Adjusting biaxial strain in the (001) plane to set the density of Al2SiO5 (Pnnm)

Target: density of Al2SiO5 (Pnnm) equal to 3.19 g/cm³, tolerance 0.01 g/cm³. Variable: biaxial strain in the (001) plane. Method: rigid-ion Morse. Program: LAMMPS. Runs are available only at the following settings: -2.25, -1.5, -0.75 and 0 %.

Run 1, at -1.5 %: 3.26 g/cm³. Because stretching a crystal usually lowers its density, and the value obtained so far is too high, the search moves to -0.75 %. This run gives 3.23 g/cm³. A straight line through the last two runs reaches the target at about +0.25 %. The nearest available setting is 0 %, which gives 3.19 g/cm³. This meets the target within the tolerance, which concludes the search.